Search for a target formation energy among crystals of space group Cm

Among 8 crystals of space group Cm, a crystal is sought whose formation energy equals −1.17 eV/atom, within 0.03 eV/atom. Each candidate is calculated in turn with PBE in the unnamed plane-wave code. Each candidate's mean atomic mass, known beforehand, is given in the following table.

```
candidate,mean atomic mass (u)
Sc2Al3BN6,22.1
Sc2AlGa3N6,34.2
Si6GeSn2C3,42.9
Ni5Pt3Si8,69.0
AlGaO3,28.9
Zn4Cd2Te2SeS3,76.4
Co5Ru3Si8,51.4
Mg4ZnHgSe2S4,54.1
```

Earlier results for crystals of space group Cm show that those with a higher mean atomic mass mostly have a higher formation energy, and this guides the choice.

For the first candidate, Mg4ZnHgSe2S4, the formation energy comes out as −1.06 eV/atom. A lower mean atomic mass is needed after this high result, and Co5Ru3Si8, at 51.4 u, is calculated next, giving −0.52 eV/atom. The rule of thumb fails for Co5Ru3Si8, whose result moved away from the target, indicating that the mean atomic mass does not account for everything. More candidates follow. Because the last result is too high, Sc2AlGa3N6 is chosen next for its lower mean atomic mass, 34.2 u. It yields −0.75 eV/atom. This is too high, so a crystal with a lower mean atomic mass comes next: Sc2Al3BN6, whose mean atomic mass is 22.1 u. It gives −1.16 eV/atom. That crystal meets the target of −1.17 eV/atom, and the search stops here.